We search 10 crystals that contain tellurium for a density of 3.43 g/cm³, allowing a tolerance of 0.10 g/cm³. Each candidate is treated individually with the unnamed code at the HSE06+D3(BJ) level.

The candidates and their known mean atomic mass are listed as follows.

| candidate | mean atomic mass (u) |
|---|---|
| Te2S (Fmmm) | 96 |
| TeH3C4 (P2_1/c) | 22 |
| TeCO (R3m) | 52 |
| Sn4TeS7 (Fmm2) | 69 |
| As2TeH4C (P2_1/c) | 37 |
| TeH2C6S2I2 (P-1) | 40 |
| Te3C4N5 (P-1) | 42 |
| TeH4C9N2 (C2/m) | 17 |
| Ga4Te3Se (Pm) | 93 |
| Te2H3C4NO (P-1) | 31 |

The choice of the next candidate is informed by earlier results for crystals that contain tellurium, in which the density tends to be higher where the mean atomic mass is higher. For the first candidate, Ga4Te3Se, the calculation yields 5.59 g/cm³. The result being too high, the search proceeds to As2TeH4C, whose mean atomic mass of 37 u is lower. It returns 3.36 g/cm³. With this result, the desired crystal has been found after two runs in total.